We look for a cohesive energy of 3.66 eV/atom, within 0.08 eV/atom, among 12 crystals that contain barium, calculating one candidate at a time with AFQMC in the unnamed plane-wave code. The structures used here come from an earlier relaxation with r2SCAN, a different method. For guidance we use the mean atomic mass, which is known for all candidates:

```
candidate,mean atomic mass (u)
BaO (NiAs type),77
BaSrO4 (Cmmm),48
Ba2SiO4 (I4/mmm),52
BaCaO4 (Cmmm),40
BaP (P-6m2),84
BaO (P6_3/mmc),77
BaAs (P-6m2),106
Ba2SiGeN4 (I-4),54
BaBiAsO6 (P312),57
BaSb (P-6m2),130
BaO2 (I4/mmm),56
BaC2 (C2/m),54
```

For crystals that contain barium, earlier results suggest that the cohesive energy is mostly lower when the mean atomic mass is higher. We let this guide the search.

Starting with BaSrO4, we get a cohesive energy of 4.51 eV/atom.

To come down, we choose BaO (NiAs type), whose mean atomic mass is higher, at 77 u. Its result is 5.08 eV/atom.

Against the rule of thumb, BaO (NiAs type) took us away from the target. The mean atomic mass alone does not decide the result, so the search goes on. Since the value is too high, the next candidate has a higher mean atomic mass: BaSb with 130 u, giving 3.52 eV/atom.

The result is below the target, so we move to a lower mean atomic mass. The crystal BaAs, at 106 u, gives 3.62 eV/atom.

This crystal meets the target within the tolerance, and the search ends after four runs.